Among 12 crystals of four elements, which one reaches a maximum zone-centre phonon frequency without LO shift of 335.3 cm⁻¹, to within 20.0 cm⁻¹? Candidates are calculated one by one with PET-MAD-S 1.6 in UPET 0.3.1.

Below, the candidates are listed with their bulk modulus, taken from earlier calculations.

\begin{tabular}{lrr}
\hline
candidate & structure & bulk modulus (GPa) \\
\hline
Zn5HgTe4Se2 & P3m1 & 48 \\
BaHfMoO6 & F-43m & 183 \\
Al2GaBi2P & Imm2 & 51 \\
Mg3CdSeS3 & Amm2 & 56 \\
Al5GaAs3P3 & Cm & 73 \\
ZnGaAuSe3 & Cm & 53 \\
Hf4Te3SeS4 & R3m & 40 \\
HfTa2NbN4 & Cmmm & 260 \\
Mg2HgTe2S & P3m1 & 42 \\
NaLiV2O4 & P-3m1 & 167 \\
HfBeAg2S4 & I-42m & 66 \\
AlGaWO6 & P-42\_1m & 222 \\
\hline
\end{tabular}

The choice is guided by earlier results for crystals of four elements. In these, crystals with a higher bulk modulus mostly also have a higher maximum zone-centre phonon frequency without LO shift.

The calculation for Mg2HgTe2S, the first candidate, gives 295.8 cm⁻¹.

The value falls short, so I move to ZnGaAuSe3, where the bulk modulus is higher (53 GPa). It gives 257.4 cm⁻¹.

ZnGaAuSe3 does not follow the rule of thumb: its result moved away from the target. So bulk modulus is not the whole story. The search goes on. Since the value is too low, a higher bulk modulus is needed. HfBeAg2S4 has 66 GPa and gives 488.1 cm⁻¹.

Above target. The next choice is Mg3CdSeS3, with a lower bulk modulus of 56 GPa, giving 334.8 cm⁻¹.

The search ends with Mg3CdSeS3, which gives 334.8 cm⁻¹, close enough to 335.3 cm⁻¹, after four runs.